**Biaxial strain in the (0001) plane needed for a chosen band gap in WMoSeS3 (P3m1)**

I look for the biaxial strain in the (0001) plane that gives WMoSeS3 (P3m1) a band gap of 0.85 eV, within 0.01 eV. Method: rev-vdW-DF2, run in VASP. I have no settings other than -1, 0, +1 and +2 % to work with.

I begin with 0 % and get 0.82 eV. The value is too low, and one run gives no direction. Second run at -1 %: 0.85 eV. That meets the target of 0.85 eV, and I end the search.